# Determination of the biaxial strain in the (001) plane at which Sc3AlN4 (Cmmm) attains a target strain normal to the plane

The question addressed was at which biaxial strain in the (001) plane the strain normal to the plane of Sc3AlN4 (Cmmm) attains -0.3 %, within 0.1 %. It was answered by PET-OMAD-S calculations performed with UPET. Only the settings -1.6, -0.8, +0.8 and +1.6 % can be used for the runs.

The starting point was -0.8 %, for which 0.4 % was found.

So far the result is too high. It is known that a crystal that is stretched in a plane usually gets thinner across it. Accordingly, +0.8 % is chosen as the next setting, and -0.3 % is obtained. The target of -0.3 % is thus met within the tolerance, and the search is ended after two runs.